Finding the biaxial strain in the (001) plane that gives Li2TiO3 (C2/c) a chosen mean nearest-neighbour distance

The question is which biaxial strain in the (001) plane brings the mean nearest-neighbour distance of Li2TiO3 (C2/c) to 1.9992 Å, within 0.0007 Å. Runs with PBE in VASP are used to find it. Runs could be carried out at -2.4, -1.6, -0.8 and 0 % and at no other setting.

The first run, at -1.6 %, gives 1.9900 Å. The last result was too low. The correction follows from the fact that stretching a crystal usually moves its atoms apart. The next run was made at -0.8 %. This gave 1.9945 Å. A straight line through the last two runs reaches the target at about +0.04 %. The nearest available setting is 0 %, which gives 1.9990 Å. The run at 0 % gives 1.9990 Å, which meets the target. In total, three runs were needed.